### Finding a crystal with a chosen Fermi velocity among crystals that contain cadmium

Question: which of 12 crystals that contain cadmium reaches a Fermi velocity of 8.8 ×10⁵ m/s, within 0.2 ×10⁵ m/s? I answer it one calculation at a time, with PBE in GPAW. The structures were relaxed beforehand with PBEsol.

Each candidate with its known mean atomic mass:

| candidate | structure | mean atomic mass (u) |
|---|---|---|
| CdTe | NiAs type | 120 |
| CdRh | NiAs type | 108 |
| CdCuO2 | P4/mmm | 52 |
| ZnCdAsCl | P-6m2 | 72 |
| CdAuSn2 | P-3m1 | 137 |
| CdHg3 | I4/mmm | 179 |
| HgCdTe2 | R-3m | 142 |
| ZnCdSe2 | R-3m | 84 |
| CdSnTeSe | R3m | 109 |
| CdSnSb2 | R3m | 119 |
| CdNiTe2 | R-3m | 107 |
| CdSe | rock salt | 96 |

For crystals that contain cadmium, I know from earlier results that the Fermi velocity is mostly higher when the mean atomic mass is higher. I pick candidates accordingly. I start with CdNiTe2. Its Fermi velocity comes out at 6.1 ×10⁵ m/s. That is below the target. Next is CdAuSn2, with a higher mean atomic mass of 137 u. Result: 8.9 ×10⁵ m/s. That is the crystal sought. I needed two runs to find it.